### Finding the biaxial strain in the (001) plane that gives Zn2InAgSe4 (Pm) a target mean nearest-neighbour distance

For Zn2InAgSe4 (Pm), I searched for the biaxial strain in the (001) plane that brings the mean nearest-neighbour distance to 2.423 Å ± 0.001 Å. All runs used LDA in VASP. In this setup, runs are possible only at -3.6, -2.4, -1.2 and 0 %.

I started at −2.4 % and obtained 2.430 Å. At this point the result is too high. I know that stretching a crystal usually moves its atoms apart, so the next setting to try is −3.6 %. It gave 2.423 Å. The result lies within the tolerance of the target, so no further runs are needed.